At which biaxial strain in the (001) plane does Ba2HfTiO6 (P4/mmm) reach an in-plane stress of -6.099 GPa, within 0.600 GPa? This is determined by calculations with PBEsol in VASP. Calculations are available only at -1.5, -0.75, +0.75 and +1.5 %.

Run 1: -0.75 %, result -2.941 GPa. Value so far: too high. Physically, more stretching needs more tensile stress. The search therefore moves to -1.5 %, with the result -6.134 GPa.

This value meets the target within the tolerance, and the search is finished after two runs. Interpolation between runs places exactly -6.099 GPa at about -1.492 %.